Elastic constant C44 of crystals of the CsCl type: search for a target value

To find which of 10 crystals of the CsCl type has an elastic constant C44 of 136.6 GPa within 5.0 GPa, candidates are calculated singly with PET-OMAD-S in UPET 0.3.1. The table lists the mean nearest-neighbour distance of each candidate from earlier calculations.

| candidate | mean nearest-neighbour distance (Å) |
|---|---|
| ScCu | 2.779 |
| MgAu | 2.818 |
| MgAg | 2.841 |
| CaPd | 3.003 |
| AlPd | 2.635 |
| CsBr | 3.670 |
| AlCo | 2.444 |
| AlPt | 2.649 |
| YIr | 2.930 |
| CsI | 3.899 |

For crystals of the CsCl type, earlier results link the mean nearest-neighbour distance to the elastic constant C44: where the mean nearest-neighbour distance is larger, the elastic constant C44 is mostly lower. The choice of candidates follows this. A first calculation for MgAg yields 51.7 GPa. Since the value is below the target, AlCo is chosen for its smaller mean nearest-neighbour distance of 2.444 Å. Its result is 144.9 GPa. Linear estimation places the target at a mean nearest-neighbour distance near 2.479 Å. Among the candidates left, AlPd lies nearest, at 2.635 Å, and its result is 82.3 GPa. Over three runs, no crystal with the wanted mean nearest-neighbour distance was found. The rule guiding the search, together with the results, puts this value between 2.444 Å and 2.635 Å. None of the untried candidates lies in that interval. AlCo came closest, at 144.9 GPa.